This section records a search among 13 crystals of three elements for one with an elastic constant C33 of 210.4 GPa, within 10.0 GPa. Each candidate was calculated in turn with PET-OMat-S in UPET. Values of the mean nearest-neighbour distance from earlier calculations are available for all candidates. They are listed here.

```
candidate            mean nearest-neighbour distance (Å)
TaW5Mo2 (I4/mmm)                                    2.77
LuTlSe2 (R-3m)                                      2.96
MgGeN2 (R3m)                                        1.89
NbAl10Co (R-3)                                      2.71
MgMnTe2 (P-3m1)                                     2.94
Fe5Ni4Pt (P4/mmm)                                   2.52
Al2CuAg2 (R3m)                                      2.67
CoCuPt (I4mm)                                       2.56
Co2NiPt (P4mm)                                      2.47
ErNbC2 (R-3m)                                       2.32
NbAlC2 (P-6)                                        2.09
Nb2Co3Ru (P6_3/mmc)                                 2.51
Mn3RuTe8 (R-3)                                      2.62
```

For crystals of three elements, earlier results indicate that a larger mean nearest-neighbour distance mostly goes with a smaller value of elastic constant C33, and I chose the candidates with this in mind.

My first calculation was for Mn3RuTe8. The result is 161.5 GPa. Since the result is too low, the next candidate has a smaller mean nearest-neighbour distance. I chose Nb2Co3Ru (2.51 Å), which gives 319.1 GPa. The linear estimate from the last two results is a mean nearest-neighbour distance of about 2.59 Å. Among the remaining crystals, CoCuPt with 2.56 Å is nearest, and its result is 213.3 GPa. This is the crystal sought, with a value that matches 210.4 GPa within the tolerance.